## Dependence of the density of Ca4Cu2PbBi (R-3m) on biaxial strain in the (0001) plane

Calculations with PBE, carried out in GPAW 26.7.0, are used to find the biaxial strain in the (0001) plane that brings the density of Ca4Cu2PbBi (R-3m) to 5.53 g/cm³, within 0.01 g/cm³. The data cover the settings -2.25, -1.5, -0.75 and 0 % and no others.

The search begins at 0 %, with a result of 5.45 g/cm³. Given that stretching a crystal usually lowers its density, and that the present result is too low, the search continues with -1.5 %. The value there is 5.53 g/cm³. Here the result is close enough to 5.53 g/cm³ to fall within the tolerance, which ends the search.